Problem: determine the strain along [11-20] under uniaxial stress that gives ZnTe (wurtzite) a volume per atom of 28.050 Å³ ± 0.020 Å³. Method: LDA, as run in SIESTA. Calculations are available only at the following settings: -2, -1, 0, +1 and +2 %.

We begin at 0 %, which yields 27.859 Å³. Result so far: too low. Physical basis for the next step: stretching a crystal usually gives it more volume. Next setting: +1 %, giving 27.964 Å³. From a linear estimate based on the last two runs, the target should be reached at roughly +1.8 %. The nearest available setting is +2 %, so the next run is made there. It gives 28.061 Å³. Since this value is within the tolerance, no further run is needed. In total, the search took three runs.